The question is at which biaxial strain in the (001) plane the in-plane stress of Ba3ZrTi2O9 (P4/mmm) equals 1.94 GPa, to within 0.40 GPa. It is answered by PBEsol calculations carried out in GPAW 26.7.0. Runs are available only at the following settings: -1, -0.5, +0.5 and +1 %.

The initial calculation at +1 % yields 3.37 GPa.

The current result is too high. It is known that more stretching needs more tensile stress. Accordingly, +0.5 % is chosen next. Result: 1.73 GPa. This meets the target within the tolerance, which concludes the search.